Which of 10 crystals that contain carbon has a mean nearest-neighbour distance of 1.91 Å, within 0.01 Å, is determined by calculating the mean nearest-neighbour distance of one candidate at a time with r2SCAN in VASP. Known values of the mean atomic mass are available for all candidates and are given in the following table.

| candidate | structure | mean atomic mass (u) |
|---|---|---|
| HfV5CN5 | P3m1 | 42.9 |
| Re3C | Cmcm | 142.7 |
| Al4CN2O | I-42m | 20.5 |
| SrAg4CS | P-6m2 | 80.5 |
| Si3GeSnC3 | Pm | 39.0 |
| Ta2Nb2CN3 | I4/mmm | 75.2 |
| VWC2 | Pmm2 | 64.7 |
| NbWC | P3m1 | 96.3 |
| Si2Ge3SnPbC | Pmm2 | 76.5 |
| NbGeC2 | P3m1 | 47.4 |

Within crystals that contain carbon, earlier results associate a higher mean atomic mass mostly with a larger mean nearest-neighbour distance, which guides the choice.

The search begins with HfV5CN5, which gives 2.09 Å.

With the value too high, the next choice is Al4CN2O, whose mean atomic mass of 20.5 u is lower. The calculation gives 1.91 Å.

This meets the target within the tolerance, and the crystal sought is thus identified.